Which strain along [1-100] under uniaxial stress brings the volume per atom of MoSe2 (R3m) to 20.62 Å³ within 0.01 Å³? Runs with r2SCAN+D3(BJ) in the unnamed plane-wave code answer this. We can only run the calculations at 0, +0.5, +1 and +1.5 %.

We start at 0 %. The result is 20.46 Å³.
Because stretching a crystal usually gives it more volume, a result that is too low calls for a move toward +0.5 %. That run gives 20.51 Å³.
A straight line through the last two points gives about +1.60 %. The nearest available setting is +1.5 %. It yields 20.62 Å³.
The value is close enough. The search ends after three runs.